The search covers 8 crystals that contain bromine, with the goal of an effective electron mass of 0.15 mₑ to within 0.01 mₑ. Candidates are calculated one by one with revTPSS as implemented in VASP. Earlier calculations give the minimum direct gap of each candidate, as listed in the following table.

\begin{tabular}{lr}
\hline
candidate & minimum direct gap (eV) \\
\hline
CsAuBr3 (I4/mmm) & 0.62 \\
NaBr (rock salt) & 4.47 \\
CuBr (zinc blende) & 0.56 \\
Ca2PBr (P-6m2) & 1.59 \\
RbPbI2Br (Pmmm) & 2.37 \\
CaCdAsBr (Pmm2) & 1.62 \\
Tl3SbBr6 (Fm-3m) & 1.01 \\
RbBr (rock salt) & 4.68 \\
\hline
\end{tabular}

Among crystals that contain bromine, a larger minimum direct gap has mostly gone with a larger effective electron mass in earlier results, and the search makes use of this.

Starting with CsAuBr3, the search obtains an effective electron mass of 0.18 mₑ.

The result lies above the target, so the search turns to CuBr, whose minimum direct gap of 0.56 eV is smaller. Its calculated value is 0.15 mₑ.

This crystal meets the target of 0.15 mₑ within the tolerance, and the search ends after two runs.